The task is to find the biaxial strain in the (001) plane at which NbW2Mo2 (Cm) has a volume per atom of 16.6 Å³, to within 0.1 Å³, using calculations with r2SCAN in VASP 6.6.1. The calculations in this exercise can only be run at the following settings: 0, +1.2, +2.4 and +3.6 %.

We begin with a run at 0 %, which gives 16.2 Å³.

Since the value is too low and stretching a crystal usually gives it more volume, there is no need to test settings on the other side. The next run, at +1.2 %, produces 16.4 Å³.

A straight line through the last two runs reaches the target at about +2.4 %. The nearest available setting is +2.4 %, and it gives 16.6 Å³.

Since the value now falls within the tolerance, no further runs are needed, and the search finishes after three runs.